## Share of S replaced by Te as a control on the bulk modulus of PbS (rock salt)

We sought the share of S replaced by Te at which the bulk modulus of PbS (rock salt) reached 51.34 GPa to within 0.70 GPa, using PBE calculations in GPAW 26.7.0. Only the settings 0, 25, 50, 75 and 100 % were accessible to the calculations.

The first run, at 100 %, gave 37.82 GPa. Because the first run, at an extreme setting, already gave a value that was too low, the search could only move in one direction. 75 % came next and gave 40.15 GPa. The last step went the right way but not far enough, so the next run was at 25 %. It gave 46.88 GPa.

Moving further in the same direction, we ran at 0 % and obtained 51.61 GPa. The run at 0 % gave 51.61 GPa, which met the target of 51.34 GPa, after four runs. Interpolating between runs, exactly 51.34 GPa would have been reached at about 1.4 %.

All runs are collected in the following table in the order they were carried out.

```
share replaced (%)  bulk modulus (GPa)
100                              37.82
75                               40.15
25                               46.88
0                                51.61
```